Exercise: setting the density of states near the Fermi level of Ti (fcc) by changing the thickness of a film with (111) faces

Here the task is to tune the thickness of a film with (111) faces until the density of states near the Fermi level of Ti (fcc) is 1.883 states/eV per atom, within 0.020 states/eV per atom. The runs are done with PBE in GPAW. The available runs cover 4.7, 9.5, 14.2 and 19 Å, and no other settings.

The calculation at 4.7 Å comes out at 2.149 states/eV per atom.

With 14.2 Å, the next run gives 1.890 states/eV per atom. This is the only direction left, because the first run used the last setting at one end of the range and its value was too high. That meets the target of 1.883 states/eV per atom within the tolerance, and the search ends.